Looking among crystals of space group Cm for one with the wanted transverse speed of sound

Which of these 11 crystals of space group Cm has a transverse speed of sound of 1.656 km/s, within 0.040 km/s? To find out, I calculate the transverse speed of sound for one candidate at a time with Stillinger-Weber in LAMMPS.

The table below gives the known mean atomic mass of each candidate.

| candidate | mean atomic mass (u) |
|---|---|
| Zn3CdHg2Se3S3 | 87 |
| Cd4TeSeS2 | 90 |
| ZnCd3Se4 | 90 |
| Zn4Cd2TeSe2S3 | 72 |
| Hg4TeSeS2 | 134 |
| ZnCd2HgTe4 | 125 |
| Zn3Hg5Se4S4 | 103 |
| Zn4TeSeS2 | 67 |
| Zn6Se5S | 68 |
| Hg2SeS | 128 |
| Zn3HgTe2Se2 | 101 |

Earlier results for crystals of space group Cm show that those with a higher mean atomic mass mostly have a lower transverse speed of sound, so I used that to guide the choice.

1. The first calculation, for Zn4Cd2TeSe2S3, gave 2.567 km/s.
2. Too high, so the search moved to a higher mean atomic mass. The next candidate, ZnCd2HgTe4 with 125 u, gave 1.705 km/s.
3. The linear estimate from the last two results is a mean atomic mass of about 128 u. The remaining candidate nearest to that is Hg2SeS, at 128 u, and it gave 1.631 km/s.

Since that is close enough to 1.656 km/s, this crystal is the one the search was meant to find, and the search ends after three runs.